Among 12 crystals of two elements, we seek one whose maximum zone-centre phonon frequency without LO shift equals 476 cm⁻¹ within 6 cm⁻¹, evaluating the candidates one after another with PET-OMAD-S in UPET 0.3.1.

The table below gives the mean nearest-neighbour distance of each candidate, taken from earlier calculations.

| candidate | mean nearest-neighbour distance (Å) |
|---|---|
| TaV4 (C2/m) | 2.5338 |
| Al2Ru (antifluorite) | 2.5113 |
| SrAl4 (I4/mmm) | 2.7776 |
| MgTe (zinc blende) | 2.7874 |
| NbZn3 (Cu3Au type) | 2.7422 |
| LaSi (Pnma) | 2.8037 |
| PdSi2 (fluorite) | 2.4915 |
| YSb (rock salt) | 3.0574 |
| SbF3 (Fm-3m) | 2.4262 |
| CdO (P4_2/mnm) | 2.1565 |
| ScAu4 (I4/m) | 2.8518 |
| GaPt (P2_13) | 2.5875 |

Earlier results for crystals of two elements show that those with a larger mean nearest-neighbour distance mostly have a lower maximum zone-centre phonon frequency without LO shift, and this guided the choice of candidates. For the first candidate, NbZn3, the calculation gives 247 cm⁻¹. The value falls short of the target, so the next candidate has a smaller mean nearest-neighbour distance. This is SbF3, with 2.4262 Å, and it gives 353 cm⁻¹. The result is below the target, so CdO, with a smaller mean nearest-neighbour distance of 2.1565 Å, is calculated next and gives 476 cm⁻¹. After three runs, CdO gives 476 cm⁻¹, which meets the target of 476 cm⁻¹.